The target is a lattice parameter c of 6.1844 Å (within 0.0004 Å) for PtWS4 (P2/m). Calculations with r2SCAN+rVV10 in the unnamed code locate the required pressure. We considered exclusively the values 0, 0.5, 1 and 1.5 GPa.

We start at 1.5 GPa and obtain 6.1786 Å. Because pressure usually shortens the lattice parameters, a result that is too low points to 0.5 GPa as the next setting. This run gives 6.1844 Å. This value is within the tolerance, and the search stops here after two runs.